This search looks for the shear strain between [110] and [001] at which the minimum direct gap of Si (diamond) equals 1.22 eV, with a tolerance of 0.01 eV. The calculations are done with SCC-DFTB in DFTB+. The accessible settings are limited to 0, +1.12, +2.25 and +3.38 %.

At +2.25 %, the starting point, the result is 1.16 eV. The result lies below the target. To learn which way to move, a second run is made at +1.12 %. It gives 1.22 eV. This is within the tolerance, and the search ends.